The aim is to find, among 12 films that contain indium, one with an electron affinity of 3.772 eV, within 0.030 eV. We calculate the electron affinity for one candidate at a time with HSE06 in VASP. Before these calculations, all structures had been relaxed with r2SCAN.

Here is the band gap for each candidate, taken from earlier calculations.

| candidate | crystal structure | film | band gap (eV) |
|---|---|---|---|
| In3Sb2As(010) | Imm2 | 20.3 Å | 0.708 |
| In5Sb3As2(11-20) | R3m | 9.0 Å | 1.325 |
| GaIn4As5(11-20) | R3m | 8.5 Å | 1.532 |
| In2AsN(100) | Pmn2_1 | 7.8 Å | 1.463 |
| Ga2InSbAs2(100) | Imm2 | 8.4 Å | 1.544 |
| ScInO3(11-20) | R3m | 5.1 Å | 3.354 |
| Al3GaIn2As3P3(010) | Cm | 6.1 Å | 1.191 |
| InCuSe2(110) | I-42d | 8.2 Å | 1.586 |
| GaInAs2(100) | Pmn2_1 | 16.5 Å | 1.375 |
| In2AsP(11-20) | R3m | 8.4 Å | 1.725 |
| AlIn2Sb3(100) | I-4m2 | 9.1 Å | 1.356 |
| In3P2N(11-20) | P3m1 | 5.9 Å | 1.349 |

In earlier results for films that contain indium, the ones with a larger band gap have mostly had a smaller electron affinity. We use this to pick the next candidate.

1. The first candidate is Ga2InSbAs2(100), with an electron affinity of 3.565 eV.
2. Since that is too low, we pick Al3GaIn2As3P3(010), whose band gap is smaller at 1.191 eV. Its result is 4.479 eV.
3. A straight line through the last two results puts the target at a band gap of about 1.464 eV. Of the crystals left, In2AsN(100) comes nearest (1.463 eV) and gives 4.113 eV.
4. The result is above the target, so the next candidate should have a larger band gap. GaIn4As5(11-20), with 1.532 eV, comes out at 3.776 eV.

That fits, so the search stops with this crystal.